This search looks for the biaxial strain in the plane normal to [111] that gives BaTiO3 (cubic perovskite) a minimum direct gap of 1.64 eV, to within 0.01 eV. Each run is a PBEsol calculation in the unnamed plane-wave code. Runs can be made at 0, +0.5, +1, +1.5, +2 and +2.5 % only.

At 0 %, the first result is 1.89 eV.

A result that is too high at an extreme setting leaves settings on one side only. The search therefore continued with +0.5 %. This run gave 1.84 eV.

The last two runs define a straight line. It meets the target at about +2.50 %. The next run is at +2.5 %, the nearest setting. The result is 1.63 eV.

At +2.5 %, the result of 1.63 eV meets the target of 1.64 eV. The search ends after three runs.